Which of 9 crystals that contain beryllium has a mean nearest-neighbour distance of 2.5056 Å, within 0.0100 Å? The mean nearest-neighbour distance is calculated for one candidate at a time with r2SCAN in VASP. The mean atomic mass is available for all candidates before the search. The list follows.

<table>
<tr><th>candidate</th><th>mean atomic mass (u)</th></tr>
<tr><td>KNaBeF4 (P6_3)</td><td>21</td></tr>
<tr><td>ZrBeB (P-6m2)</td><td>37</td></tr>
<tr><td>BeAu (P2_13)</td><td>103</td></tr>
<tr><td>ZnBePbSe3 (P3m1)</td><td>86</td></tr>
<tr><td>CaBe2Ge2 (P4/nmm)</td><td>41</td></tr>
<tr><td>Be2GeSnP4 (I-4)</td><td>42</td></tr>
<tr><td>CaBe2As2 (P-3m1)</td><td>42</td></tr>
<tr><td>LiBe2Ge2 (P4/nmm)</td><td>34</td></tr>
<tr><td>Be4TeS7 (F-43m)</td><td>32</td></tr>
</table>

Within crystals that contain beryllium, the mean nearest-neighbour distance is mostly larger where the mean atomic mass is higher. Earlier results show this trend. It guides which candidate comes next.

1. Starting with CaBe2As2 gives 2.4516 Å.
2. This is too low. A crystal with a higher mean atomic mass is next: ZnBePbSe3, with 86 u. It gives 2.4336 Å.
3. ZnBePbSe3 did not behave as the rule of thumb expects. Its result went further from the target. So the mean atomic mass alone does not decide. Since the value is too low, the next candidate should have a higher mean atomic mass. I take BeAu (103 u), which yields 2.4993 Å.

This crystal is the match. The search took three runs.